So, for SnPbO2 (P4/nmm): which number of layers brings its band gap to 1.79 eV, to within 0.08 eV? We'll work it out with rev-vdW-DF2, using VASP. Keep in mind that the choices are 1, 2, 3 and 4 layers. We can't do a run at any other setting.

Our first run is at 1 layer, and it comes out at 2.41 eV. Too high on the first try, and that was at the end of the range, so there is nothing further in that direction. We go to 3 layers, which comes out at 1.06 eV. Somewhere between 1 layer and 3 layers is where we want to be. At 2 layers, which lies in that range, we get 1.74 eV. This result meets the target within the tolerance, and with three runs made, we're finished.